**Matching a set density within a group of crystals of space group P4/mmm**

Which of 16 crystals of space group P4/mmm has a density of 9.0 g/cm³, within 0.5 g/cm³? The density is calculated with PBEsol in VASP, one candidate at a time.

Known mean atomic mass of each candidate:

| candidate | mean atomic mass (u) |
|---|---|
| TiAlBi2O6 | 59 |
| TiB | 29 |
| TiAl2Co3 | 46 |
| HfWO4 | 71 |
| Y2GaInN4 | 52 |
| CuPt2W | 159 |
| Pd2SiGe | 78 |
| ZrSiCN | 36 |
| InBiH6 | 41 |
| Sr2ScTaO6 | 50 |
| Sc5GaAs6 | 62 |
| NbInGe2O6 | 45 |
| NiPt | 127 |
| BaEuV2O6 | 49 |
| ZrHf3N4 | 85 |
| TiZn2Co | 59 |

Guide: for crystals of space group P4/mmm, earlier results show a higher density mostly where the mean atomic mass is higher.

First: ZrHf3N4, giving 12.4 g/cm³. Too high. Next is TiAlBi2O6, whose mean atomic mass is lower (59 u). Result: 8.6 g/cm³. This is the crystal sought. The search took two runs.